So here's the problem: for Sn3Se4S2 (R3), what pressure gives a volume per atom of 23.65 Å³, to within 0.06 Å³? We'll work it out with PBE+D3(BJ) calculations in Quantum ESPRESSO 7.5. We can only run the calculation at a fixed set of settings, namely 0, 0.5, 1, 1.5 and 2 GPa.

Starting at 2 GPa, the result is 23.22 Å³.

The value so far is too low. We know that pressure lowers the volume per atom, so the next setting should lie on the side that corrects this. That points to 1 GPa, which gives 23.77 Å³.

Somewhere between 1 GPa and 2 GPa the target must be reached, so we try 1.5 GPa next and get 23.48 Å³.

The search stops with no setting found. The two neighbours 1 GPa and 1.5 GPa bracket the target, 23.65 Å³, but both results are outside the tolerance. We report 1 GPa as the closest, at 23.77 Å³, and note that a straight line between the two results reaches the target at about 1.21 GPa.